Search for a target electron affinity among films that contain fluorine

Among 11 films that contain fluorine, one is sought whose electron affinity equals 5.5 eV within 0.2 eV. Each candidate is calculated in turn with PBE in GPAW 26.7.0.

Earlier calculations give the band gap of each candidate, as listed in the following table.

```
candidate	crystal structure	film	band gap (eV)
CsRbClF(110)	P4mm	6.3 Å	4.6
Cd3Br4F2(100)	I4/mmm	16.2 Å	1.8
CdF2(111)	fluorite	15.8 Å	3.0
NaF(001)	rock salt	11.7 Å	5.7
Cs2IF(11-20)	R-3m	9.6 Å	3.4
KF(001)	rock salt	16.3 Å	5.2
K2TiF6(10-10)	P-3m1	20.2 Å	4.8
KAlF4(100)	I-4m2	14.6 Å	6.2
BaF2(111)	fluorite	3.6 Å	5.6
CaF2(111)	fluorite	9.6 Å	6.6
BePdF6(11-20)	R-3	4.8 Å	0.7
```

In earlier results for films that contain fluorine, those with a larger band gap mostly had a smaller electron affinity. The search relies on this trend when choosing candidates.

The first calculation is made for BaF2(111) and yields 1.5 eV.

The result lies below the target, so the search turns to CdF2(111), whose band gap of 3.0 eV is smaller. Its calculated value is 5.2 eV.

This is too low, so the next candidate should have a smaller band gap: Cd3Br4F2(100), with 1.8 eV. It gives 5.4 eV.

This crystal meets the target of 5.5 eV within the tolerance, and the search ends after three runs.